### Searching among films that contain antimony for a prescribed electron affinity

To identify, among 11 films that contain antimony, a crystal with an electron affinity of 4.439 eV to within 0.030 eV, r2SCAN calculations in the unnamed plane-wave code are carried out for one candidate after another. All structures had been relaxed beforehand at the PBEsol level. For each candidate the band gap has been computed before, and the results are set out here.

```
candidate         crystal structure    film  band gap (eV)
In5Sb2P3(100)                 I-4m2   4.3 Å           1.30
ScGe2SbTe5(010)                  Cm   8.9 Å           0.32
SrZn2Sb2(11-20)               P-3m1   6.7 Å           0.67
CdSnSb2(11-20)                  R3m   9.3 Å           0.20
Ge2BiSbTe5(010)                  Cm  12.1 Å           0.57
AlIn2SbP2(100)                 Imm2  10.5 Å           0.95
GaInSb2(11-20)                 P3m1   6.7 Å           0.67
GaIn2Sb3(11-20)                P3m1   9.0 Å           0.90
Ga4SbAsP2(11-20)                R3m  10.0 Å           0.85
GaInSbAs(11-20)                P3m1  10.7 Å           1.14
Al4SbP3(11-20)                  R3m   4.0 Å           2.25
```

In earlier results for films that contain antimony, the band gaps and electron affinities have mostly moved in opposite directions, a larger band gap usually meaning a smaller electron affinity. The selection follows this pattern.

The first candidate is SrZn2Sb2(11-20), whose electron affinity comes out at 3.212 eV.

This is too low, so a crystal with a smaller band gap is taken next: CdSnSb2(11-20), whose band gap is 0.20 eV. It gives 4.517 eV.

On a linear estimate from the last two results, the target corresponds to a band gap of roughly 0.23 eV. The closest remaining candidate is ScGe2SbTe5(010), at 0.32 eV, which yields 4.420 eV.

The result agrees with the target of 4.439 eV to within the tolerance, so this crystal is the one required.